# Tuning the volume per atom of KNbO3 (cubic perovskite) by adjusting the biaxial strain in the (001) plane

The question is simple: for which biaxial strain in the (001) plane does the volume per atom of KNbO3 (cubic perovskite) come to 13.236 Å³, within a margin of 0.030 Å³? Calculations with PBEsol in GPAW supply the answer. Any answer has to come from a short list, since runs are available at 0, +1, +2 and +3 % and nowhere in between.

Starting at 0 %, we obtain 12.605 Å³. So far the value is too low. Since stretching a crystal usually gives it more volume, the next setting to try is +1 %, which gives 12.812 Å³. If the last two results are joined by a straight line, the target lies at about +3.0 %. The nearest setting available, +3 %, gives 13.236 Å³. That is within the tolerance, so the search stops here.